# Finding the number of layers that gives PbO (Pmn2_1) the wanted ionisation energy

For PbO (Pmn2_1), we search for the number of layers that gives an ionisation energy of 4.978 eV within 0.008 eV, calculating each setting with LDA in GPAW 26.7.0. Before the calculations, all structures were relaxed with a different method, PBE+D3(BJ). Keep in mind that calculations are available only at 1, 2, 3 and 4 layers, so the answer has to be one of these settings.

We start at 1 layer and obtain 5.081 eV. Result of the first run, at an extreme setting: too high. Settings on one side are therefore excluded, and 3 layers is run next. It gives 4.935 eV.

The target lies between the results at 1 layer and 3 layers, so we try 2 layers, which lies between them. It gives 4.973 eV. The result lies within the tolerance, and we are done.